The aim was to find the biaxial strain in the (110) plane that brings the minimum direct gap of CaO (rock salt) to 6.122 eV, within a tolerance of 0.010 eV, on the basis of HSE12 calculations carried out in the unnamed code. Runs can be carried out only at -3.6, -2.4, -1.2 and 0 %, with no intermediate settings.

The search starts at 0 % with a result of 6.257 eV.

With the first run placed at one end of the range of settings and its result too high, all remaining candidates lie on a single side. Among them, -1.2 % comes next, and it gives 6.194 eV.

From a straight line through the last two points, the target should lie at roughly -2.6 %. The run at -2.4 %, the nearest setting available, yields 6.122 eV.

The result lies close enough to 6.122 eV to fall within the tolerance, and no further runs are needed.